Wanted is the biaxial strain in the (0001) plane at which the minimum direct gap of In2SeS (P-6m2) comes to 0.43 eV, give or take 0.03 eV. The answer comes from calculations with PBE+D3(BJ) in VASP. Runs are possible only at -1.5, -0.75, 0, +0.75 and +1.5 %.

A first calculation at +1.5 % yields 0.25 eV. The first run used a setting at one end of the range. Its value was too low. Only settings on one side remain. The next run uses +0.75 %. It gives 0.38 eV.

The result is still short of the target, though it moved the right way. The next run, at 0 %, gives 0.51 eV. The results for 0 % and +0.75 % lie on either side of 0.43 eV. These are neighbouring settings. Neither falls within the tolerance. The closer result comes from +0.75 %: 0.38 eV. A straight line between them would reach 0.43 eV near +0.46 %.